Here 12 crystals of two elements are screened for an effective hole mass of 0.211 mₑ, with a tolerance of 0.040 mₑ, by calculating one candidate after the other with PBE in VASP 6.6.1. Earlier calculations already give the band gap for every candidate, as listed here:

| candidate | structure | band gap (eV) |
|---|---|---|
| SiSe2 | P6_222 | 0.8 |
| Ta3N5 | Cmcm | 1.2 |
| Y2O3 | P-3m1 | 4.2 |
| Na3Sb | Fm-3m | 0.4 |
| TiO2 | Pbcn | 2.6 |
| Si13Ge3 | Pm | 0.6 |
| Al2O3 | Pnma | 4.3 |
| SiC | wurtzite | 2.3 |
| RbI | rock salt | 3.8 |
| Si2Ge | I-4m2 | 0.6 |
| CsH | CsCl type | 2.6 |
| GaN | wurtzite | 1.7 |

Among crystals of two elements, earlier results indicate that a larger band gap usually goes with a larger effective hole mass. That trend is used to guide the search.

Starting with GaN, the calculation gives 0.381 mₑ.

The result is too high, so a crystal whose band gap is smaller comes next. That is Ta3N5 (1.2 eV), which gives 0.553 mₑ.

This is a step away from the target for Ta3N5, which the rule of thumb did not predict, so the band gap is not the whole story. The search continues with the remaining candidates. As the result lies above the target, the search continues with Si13Ge3, where the band gap is smaller at 0.6 eV, and obtains 0.187 mₑ.

This is the crystal we were looking for, so the search stops here.